Aim: among 12 crystals of space group Cm, find one with an effective hole mass of 0.6 mₑ, within 0.1 mₑ. Candidates are calculated one by one with r2SCAN in the unnamed code. Structures: relaxed with PBE before these calculations.

Known minimum direct gap per candidate, taken from previous calculations:

| candidate | minimum direct gap (eV) |
|---|---|
| Zn4Te2SeS | 1.438 |
| Si2SnC3 | 1.628 |
| ZrHfGe2O8 | 4.337 |
| Sc2Al3BN6 | 3.307 |
| GaAlP2 | 1.942 |
| MgZn3O4 | 1.675 |
| GaAlN2 | 3.229 |
| Al3Ga2BN6 | 3.744 |
| Cd5Se2S3 | 1.192 |
| GaAlSb2 | 0.628 |
| Bi2Sb2Te5Se | 0.637 |
| MgSnBi2O6 | 3.571 |

The choice of candidate relies on earlier results for crystals of space group Cm, in which a larger minimum direct gap mostly came with a larger effective hole mass.

First candidate: GaAlSb2, with an effective hole mass of 0.1 mₑ. Being below the target, this result points to a crystal with a larger minimum direct gap. Cd5Se2S3, whose minimum direct gap is 1.192 eV, gives 0.3 mₑ. From a linear estimate the target lies at a minimum direct gap of about 2.038 eV. GaAlP2, with 1.942 eV, comes nearest of those left and gives 0.4 mₑ. A straight line through the last two results puts the target at a minimum direct gap of about 3.442 eV. Nearest among those left: MgSnBi2O6 (3.571 eV), giving 1.6 mₑ. A smaller minimum direct gap should lower the result. Candidate GaAlN2 (3.229 eV) gives 0.7 mₑ. This crystal meets the target within tolerance, found after five runs. End of search.